For TaWN2 (Pmm2), find the share of N replaced by O that gives a lattice parameter c of 5.0344 Å, to within 0.0009 Å. You compute each setting with PET-MAD-S 1.6 in UPET. Only the settings 0, 6.25, 12.5 and 25 % are available for runs.

At 12.5 %, the first calculation yields 5.0469 Å. The value is above the target. A single run gives no direction, so you try 0 % next and get 5.0338 Å. With this result the search is complete.